Which of the crystals of three elements has the wanted minimum direct gap

The question is which of 16 crystals of three elements has a minimum direct gap of 4.6 eV, within 0.2 eV. We calculate the minimum direct gap one candidate at a time, with B3LYP in the unnamed code. The structures used here were not relaxed with the same method. They had been relaxed earlier with PBEsol. The table below lists the known mean atomic mass of each candidate.

| candidate | structure | mean atomic mass (u) |
|---|---|---|
| BiVO4 | P4/nbm | 54.0 |
| Ga4As3P | Amm2 | 66.8 |
| ScAlN2 | C2/m | 25.0 |
| GaPO4 | C222_1 | 27.4 |
| ZnCdO2 | P3m1 | 52.4 |
| MgHg4S5 | I-4m2 | 98.7 |
| ZnHg4S5 | I-4m2 | 102.8 |
| Mg3Zn2O5 | I4/mmm | 28.4 |
| CuScO2 | P6_3/mmc | 35.1 |
| BaNaP | P-62m | 63.8 |
| TiSi3O8 | Cmmm | 21.7 |
| Zn3CdS4 | P3m1 | 54.6 |
| ScGaN2 | R-3m | 35.7 |
| Na2SO4 | Fddd | 20.3 |
| CsNaSe | P4/nmm | 78.3 |
| ZrSi3O8 | Cmmm | 25.3 |

Among crystals of three elements, a higher mean atomic mass has mostly gone with a smaller minimum direct gap in earlier results. We use this to decide which candidate to try. The search begins with Mg3Zn2O5, whose minimum direct gap turns out to be 5.3 eV. That is too high, so we turn to a crystal with a higher mean atomic mass: ScGaN2, whose mean atomic mass is 35.7 u. It gives 4.6 eV. This is the crystal we were looking for, and the search ends here.